We look for a crystal among 10 films with (110) faces with an ionisation energy of 4.28 eV. A result within 0.09 eV counts. Each candidate is calculated on its own with PBE in GPAW. Below is the band gap of each candidate. These numbers are from earlier calculations.

| candidate | crystal structure | film | band gap (eV) |
|---|---|---|---|
| LiCuH2(110) | I-42d | 6.0 Å | 1.7 |
| LiMgAs(110) | half-Heusler | 6.6 Å | 1.3 |
| Mg2As2O7(110) | C2/m | 10.3 Å | 3.2 |
| Na2BrF(110) | P4/mmm | 8.4 Å | 4.4 |
| K2SiBrF5(110) | – | 12 Å, Br at the surface | 1.6 |
| NaGe2N3(110) | Cmc2_1 | 15.1 Å | 2.0 |
| CsRbSnBr6(110) | F-43m | 11.8 Å | 1.5 |
| NaS2(110) | I-42d | 3.4 Å | 2.3 |
| LiGaS2(110) | I-42d | 8.0 Å | 2.7 |
| Si(110) | diamond | 13.6 Å, H-capped | 0.9 |

The choice was guided by earlier results for films with (110) faces. In that group, those with a larger band gap mostly have a higher ionisation energy.

The search begins with K2SiBrF5(110). Its ionisation energy is 4.07 eV. This is too low. So we pick a crystal with a larger band gap: NaGe2N3(110), with 2.0 eV. It gives 4.64 eV. A straight line through the last two results puts the target at a band gap of about 1.7 eV. Of the crystals left, LiCuH2(110) comes closest, at 1.7 eV. It gives 4.25 eV. This result is within the tolerance, so the search is over. This is the crystal we wanted.